This section describes a search among 14 crystals that contain silicon for one whose volume per atom equals 16.808 Å³, within 0.700 Å³. Each candidate is calculated individually with PET-OMat-S in UPET 0.3.1.

The table below gives the known mean atomic mass of every candidate.

```
candidate    structure  mean atomic mass (u)
CeAg2Si2        I4/mmm                 82.41
Ta2SiS            Amm2                105.51
Si2Sn3             R3m                 82.46
Pd4Pt2SiGe2         Pm                109.91
Ag2HgSiTe4       I-42m                119.35
Ni3PtSi4            Pm                 60.44
EuCo2Si2        I4/mmm                 65.20
LaZnNi2Si         I4mm                 69.95
Co3Ru2Si10      I4/mmm                 43.99
CaGa3Si           I4mm                 55.47
Al2Ni7Si2        P-6m2                 47.36
LaSi2           I4/mmm                 65.03
Ni3PdSi3Ge          Pm                 54.92
HfWSi2Ge2           C2                 93.96
```

In earlier results for crystals that contain silicon, those with a higher mean atomic mass have mostly shown a larger volume per atom. The search makes use of this relation when selecting candidates.

The search begins with Ag2HgSiTe4. Its volume per atom is calculated to be 32.527 Å³.

As the result is too high, a candidate with a lower mean atomic mass is taken next. For Ni3PtSi4 (60.44 u), the calculation gives 12.967 Å³.

A linear estimate from the two most recent results puts the target near a mean atomic mass of 72.01 u. The nearest remaining candidate is LaZnNi2Si (69.95 u), which yields 16.985 Å³.

The value agrees with the target of 16.808 Å³ within the tolerance, so this crystal is the one being looked for.